**Finding the pressure that gives VGaPb2O6 (P4/mmm) a chosen mean nearest-neighbour distance**

We want to find the pressure at which VGaPb2O6 (P4/mmm) has a mean nearest-neighbour distance of 2.0391 Å, within 0.0020 Å. To find it, we use calculations with PBEsol, carried out in CP2K. Calculations are available only at the following settings: 0, 4, 8 and 12 GPa.

We start at 0 GPa and obtain 2.0631 Å. The value so far is too high. Since pressure usually brings the atoms closer together, the next setting should lie on the side this indicates, so we try 4 GPa. It gives 2.0504 Å.

A linear estimate from the last two runs puts the target at about 7.6 GPa. The nearest setting we can use is 8 GPa, and it gives 2.0387 Å. The search therefore ends after three runs, since the result is within the tolerance.